We want the biaxial strain in the (100) plane at which LuOs2Si2 (I4/mmm) has a density of states near the Fermi level of 0.554 states/eV per atom, give or take 0.005 states/eV per atom. The runs below use PBEsol in SIESTA 5.4.2. Before these calculations, the structures had been relaxed with a different method, r2SCAN. Only the following settings are available for the runs: -3, -1.5, 0, +1.5 and +3 %.

Starting at 0 %, the run gives 0.580 states/eV per atom.

Too high, but a single run doesn't show the trend. A second run at -1.5 % gives 0.554 states/eV per atom.

That meets the target within the tolerance, and the search ends here.